At which pressure does the mean nearest-neighbour distance of GaP (R-3m) come to 2.2903 Å, within 0.0040 Å? Calculations with r2SCAN+D3(BJ) in GPAW answer this. No values are stored for settings other than 0, 4, 8 and 12 GPa.

The search opens with a run at 4 GPa, which gives 2.2612 Å. The value so far is too low. Since pressure usually brings the atoms closer together, the next run uses 0 GPa, which gives 2.2896 Å. This is within the tolerance, so the search ends here.